Screening crystals of space group I4mm that contain lead for a target volume per atom

Aim: find which of 8 crystals of space group I4mm that contain lead has a volume per atom of 27.885 Å³, within 0.400 Å³. The volume per atom is calculated with PBEsol in CP2K 2026.2, one candidate at a time.

The candidates, with their known mean atomic mass:

| candidate | mean atomic mass (u) |
|---|---|
| HfSnPb2O6 | 80.76 |
| HfTiPb2O6 | 73.68 |
| LaIrPb3 | 190.55 |
| ZrHfPb2O6 | 78.01 |
| CeCuPbO4 | 67.84 |
| CdHgSn2PbS5 | 91.79 |
| ZrTiPb2O6 | 64.95 |
| TiSnPb2O6 | 67.70 |

For crystals of space group I4mm that contain lead, earlier results link mean atomic mass and volume per atom. A higher mean atomic mass mostly comes with a larger volume per atom. The choice below follows this. The search starts with ZrHfPb2O6. Result: 14.325 Å³. The result is too low. Next is a crystal with a higher mean atomic mass: LaIrPb3, with 190.55 u. It gives 28.123 Å³. With 28.123 Å³, LaIrPb3 meets the target. The search ends after two runs.